The aim is to find, among 11 crystals that contain chlorine, a crystal with a band gap of 1.342 eV within 0.200 eV. Candidates are calculated one after another with PBEsol+D3(BJ) in GPAW 26.7.0. Structural relaxation was done beforehand, with PBE+D3(BJ).

The candidates and their known values of the mean atomic mass are given below.

```
candidate,structure,mean atomic mass (u)
MgCdCl4,C2/m,46.4
AlCl3,C2/m,33.3
InAuCl4,C2/m,75.6
Li4I3Cl,P3m1,55.5
AlAuBr2Cl2,Cm,75.8
CaHgCl4,P-4m2,63.7
LiBiCl4,C2/m,59.6
CdHg3Cl8,P-42m,83.1
CaMg2Cl6,C2/m,33.5
InAgCl4,C2/m,60.7
Mg2BrCl3,C2/m,39.1
```

Among crystals that contain chlorine, a higher mean atomic mass mostly goes with a smaller band gap, according to earlier results. The search uses this to choose the next candidate.

First in line is InAgCl4, with a calculated value of 1.687 eV. Since the value is too high, we turn to CaHgCl4, with a higher mean atomic mass of 63.7 u. The result is 1.439 eV. The result is close enough to 1.342 eV, so this crystal is the one the search was looking for.